This section describes how I searched 12 crystals that contain titanium for a maximum zone-centre phonon frequency without LO shift of 722.9 cm⁻¹ (within 20.0 cm⁻¹), computing the maximum zone-centre phonon frequency without LO shift for each candidate in turn with SevenNet-0 in SevenNet. For reference, the candidates and their mean nearest-neighbour distance, known from earlier calculations, are:

```
candidate           mean nearest-neighbour distance (Å)
TiTaCN (P-6m2)                                   2.1952
Ti3AlRu8 (R3m)                                   2.6589
ScTi6Sn6 (P6/mmm)                                2.8995
TiIr2RuO8 (Cmm2)                                 1.9746
HfTi4N5 (Immm)                                   2.1372
TiTaCr2C2 (P4mm)                                 1.9554
Ti2PdRuGe4 (Pm)                                  2.5799
TiWO5 (Pmm2)                                     1.8506
Ti3Mn4Mo (Fmmm)                                  2.5707
Ca2TiMnO6 (Fm-3m)                                2.0653
BaZrTiSnO6 (P4mm)                                2.0928
ZrTiSn2O6 (P4/mmm)                               2.1580
```

Earlier results for crystals that contain titanium show that those with a larger mean nearest-neighbour distance mostly have a lower maximum zone-centre phonon frequency without LO shift. I used this to guide the choice of the next candidate. Starting with TiIr2RuO8, I obtain 668.8 cm⁻¹. Since the result falls short of the target, the next candidate has a smaller mean nearest-neighbour distance. I took TiWO5 (1.8506 Å) and obtained 918.3 cm⁻¹. Drawing a straight line through the two most recent results gives a mean nearest-neighbour distance of roughly 1.9477 Å. I therefore calculated TiTaCr2C2 (1.9554 Å), the nearest candidate left, and obtained 738.1 cm⁻¹. This crystal is therefore the one I was looking for.